## Which of the crystals that contain gallium has the wanted shear modulus

Among 11 crystals that contain gallium, we looked for one with a shear modulus of 35.1 GPa, within 2.0 GPa. The shear modulus was calculated with MACE-MPA-0 in MACE, candidate by candidate. The mean nearest-neighbour distance of every candidate was already known from earlier calculations. Here they are.

```
candidate	structure	mean nearest-neighbour distance (Å)
CaGa5	F-43m	2.94
GaIn3As4	P3m1	2.61
LiGaSiO4	C2/m	1.75
Al2GaIn3Sb4As2	C2	2.78
GaIn2BiSb2	Imm2	2.80
GaSnBO4	Pnma	1.66
BaCaAl4Ga4	Cmmm	2.78
AlGa3In2As5P	Cm	2.49
Al4GaAs4P	R3m	2.45
Al2Ga2Fe7	P-6m2	2.40
ScAl2GaN4	P-42m	1.95
```

For crystals that contain gallium, earlier data linked mean nearest-neighbour distance and shear modulus. A larger mean nearest-neighbour distance mostly came with a lower shear modulus. That guided which candidate we tried. We started with CaGa5. It gave 7.5 GPa. Too low. The next candidate needed a smaller mean nearest-neighbour distance. Al2Ga2Fe7 had 2.40 Å and gave 49.6 GPa. Fitting a straight line to the last two results gave a mean nearest-neighbour distance of about 2.59 Å. The next run was on GaIn3As4, with 2.61 Å. The value was 23.6 GPa. A linear estimate placed the target at a mean nearest-neighbour distance of about 2.52 Å. Among the remaining crystals, AlGa3In2As5P was closest at 2.49 Å. It came out at 28.6 GPa. We drew a straight line through the last two results. It reached the target at a mean nearest-neighbour distance of about 2.33 Å. The closest remaining candidate was Al4GaAs4P (2.45 Å). It gave 36.4 GPa. The crystal matched the target. We stopped here.